From 9 crystals that contain zinc, a crystal with an elastic constant C11 of 109.70 GPa, within 4.00 GPa, was sought. Each candidate was calculated individually with PBEsol+D3(BJ) in GPAW 26.7.0.

Values of the volume per atom from earlier calculations are given for all candidates in the table that follows.

```
candidate    structure  volume per atom (Å³)
ZnTe       zinc blende                 26.81
ZnO        zinc blende                 11.58
ZnCd3Te4         P-43m                 31.06
ZnCd3Se4         P-43m                 25.66
MgZnSe2          P-6m2                 22.34
ZnSe       zinc blende                 21.69
Zn4SeS3          P-43m                 19.41
ZnS        zinc blende                 18.72
ZnO          rock salt                  9.51
```

Among crystals that contain zinc, earlier results showed that the elastic constant C11 was mostly lower where the volume per atom was larger, and candidates were chosen accordingly.

Starting with ZnSe, we obtained 94.17 GPa. The next candidate, Zn4SeS3, was chosen for its smaller volume per atom of 19.41 Å³, because the previous value was too low. It gave 107.19 GPa. This crystal met the requirement, and the search ended after two runs.